## Tuning of the volume per atom of Si (diamond) by strain along [110] under uniaxial stress

For Si (diamond), the strain along [110] under uniaxial stress giving a volume per atom of 20.347 Å³ within 0.020 Å³ is located with PBE calculations in GPAW. Calculations can be carried out only at -1.5, -0.75, 0, +0.75 and +1.5 %.

Starting at -0.75 %, the result is 20.427 Å³.

It is known that stretching a crystal usually gives it more volume. With the current value too high, -1.5 % was therefore chosen next, and 20.335 Å³ was obtained.

This is within the tolerance, and the search ends.

Interpolation between the runs places exactly 20.347 Å³ at about -1.402 %.